I want to find the pressure at which RbTe2Se6 (R-3m) has a lattice parameter a of 9.1595 Å, within 0.0200 Å. For this, I run PBEsol calculations in the unnamed plane-wave code. The set of settings I can compute is fixed to 0, 1, 2 and 3 GPa, and no other setting can be checked.

The first run, at 0 GPa, gives 9.3855 Å. So far the value is too high. It is known that pressure usually shortens the lattice parameters. I therefore choose 2 GPa as the next setting and obtain 9.1534 Å. The result lies within the tolerance. I end the search after two runs.